## Finding the biaxial strain in the (001) plane that gives SnCO4 (Cc) a set minimum direct gap

We calculate the minimum direct gap of SnCO4 (Cc) with PBE in VASP at several values of the biaxial strain in the (001) plane until it equals 2.60 eV within 0.01 eV. The geometries come from an earlier relaxation with PBEsol. Runs are possible only at -2, -1, 0, +1 and +2 %.

The run at 0 % comes out at 2.64 eV.

Too high, and one run shows no direction, so a second run follows at −2 %: 2.72 eV.

A linear estimate puts the target at about +1.0 %, so +1 % is next and gives 2.60 eV.

This is within the tolerance of the target, so the search ends.